Using VASP with PBE, I looked for the strain along [1-100] under uniaxial stress at which the transverse strain of Si3Ge2Sn (P3m1) came to 0.456 %, allowing a deviation of 0.040 %. The set of settings open to calculation was -2, -1, +1 and +2 %, and nothing else.

Starting at −1 %, I got 0.227 %. Since a crystal that is stretched in one direction usually shrinks across it and the current value was too low, the next run went to −2 %. That run gave 0.465 %. With that run inside the tolerance, the search was complete after two runs. An interpolation between the calculated points gave about −1.96 % for exactly 0.456 %.